# Candidates for a given band gap from crystals that contain hydrogen

Among 11 crystals that contain hydrogen, which one has a band gap of 4.979 eV? The tolerance is 0.200 eV. Candidates are calculated one after another with HSE06 in VASP 6.6.1. The geometries used here come from an earlier relaxation with PBE+D3(BJ).

The following table gives the mean atomic mass of all candidates. These values were available before the search.

| candidate | structure | mean atomic mass (u) |
|---|---|---|
| NaLiH8C6N6O8 | P1 | 11 |
| AsTe3H | R-3 | 92 |
| CuHClF | R3m | 30 |
| ZrSb2H2O6 | P-3m1 | 39 |
| ZrP2H2O6 | P-3m1 | 23 |
| Ga3P3H2 | R3m | 38 |
| CdH2O2 | P-3m1 | 29 |
| NaBH4O4 | P2_1/c | 10 |
| MgH2O2 | P-3m1 | 12 |
| Mg3H4Se5 | P-3m1 | 39 |
| KLiH2O2 | C2 | 13 |

Among crystals that contain hydrogen, a higher mean atomic mass mostly goes with a smaller band gap. The search uses this rule to choose the next candidate. The calculation for Mg3H4Se5 comes first. It yields 3.517 eV. This is too low. A crystal with a lower mean atomic mass is next: CdH2O2, with 29 u. It gives 3.312 eV. Contrary to expectation, CdH2O2 moved the result away from the target. The mean atomic mass is only a rough guide. We are below the target, so we go to NaLiH8C6N6O8, whose mean atomic mass of 11 u is lower. This gives 6.048 eV. The result exceeds the target. So we choose KLiH2O2, whose mean atomic mass is higher at 13 u. Its result is 5.014 eV. The tolerance is met by this crystal. The search took four runs in total.